# Determination of the pressure that yields a prescribed band gap in WMoTe4 (P-6m2)

The aim is a band gap of 0.86 eV for WMoTe4 (P-6m2), with a tolerance of 0.01 eV. The required pressure is located by a series of HSE06@PBE calculations in GPAW 26.7.0. The calculations were carried out on structures that had already been relaxed with rev-vdW-DF2. The settings considered here are restricted to 0, 1, 2, 3 and 4 GPa.

A first calculation at 0 GPa gives 1.11 eV. Since the result at the outermost setting already exceeded the target, only settings on one side were left. The calculation was then repeated with 1 GPa, which gave 1.02 eV.

A straight line through the last two runs reaches the target at about 2.8 GPa. The nearest available setting, 3 GPa, gives 0.90 eV. A linear estimate from the last two runs places the target near 3.7 GPa. The closest setting available is 4 GPa, and it yields 0.86 eV. The target is thus reached within the tolerance, and the search was completed after four runs.